### On the biaxial strain in the (0001) plane required for a given minimum direct gap of WS2 (P6_3/mmc)

At which biaxial strain in the (0001) plane does the minimum direct gap of WS2 (P6_3/mmc) come to 1.972 eV, within 0.020 eV? Calculations with PBE+D3(BJ), carried out in GPAW, are used to answer this. Only the settings -3, -2, -1 and 0 % are available for the runs.

The initial calculation at -2 % yields 2.132 eV.

The result lies above the target, and one run alone does not indicate the direction of change. A second run at -1 % gives 1.977 eV. The target is thus met within the tolerance, and the search concludes after two runs.